This search covered 10 crystals of space group C2/m and sought a minimum direct gap of 4.62 eV, within 0.10 eV. Each candidate was calculated individually with PBE0 using the unnamed plane-wave code. The crystal structures had been relaxed with PBEsol before these calculations.

Each candidate is listed below together with its known mean atomic mass.

```
candidate   mean atomic mass (u)
Nb4Ag2O11                   44.9
Nb4Cu2O11                   39.7
Na2Cu2TeO6                  36.1
Li2Cu2TeO6                  33.1
Al2Ga2SiO8                  26.9
Na2HfZnO4                   44.2
Sc3Al2InN6                  32.3
Na2Nb4O11                   34.9
K2BiSbTe4                  114.9
Tl2BiSbTe4                 156.2
```

Among crystals of space group C2/m, a higher mean atomic mass had mostly gone with a smaller minimum direct gap in earlier results, and this was used to select the next candidate.

The calculation for Na2Nb4O11, the first candidate, yielded 4.97 eV. As the result was too high, Nb4Ag2O11 followed, with a higher mean atomic mass of 44.9 u. It gave 3.84 eV. Drawing a straight line through the last two results gave an estimated mean atomic mass of about 38.0 u. The closest remaining candidate was Nb4Cu2O11, with 39.7 u, which gave 2.42 eV. The result for Nb4Cu2O11 moved away from the target, contrary to the rule of thumb, so the mean atomic mass did not determine the outcome alone. The search continued. Since the value fell short of the target, the next candidate was chosen with a lower mean atomic mass. The calculation for Na2Cu2TeO6 (36.1 u) yielded 4.59 eV. The search among crystals ended here, as this candidate matched the target within the tolerance.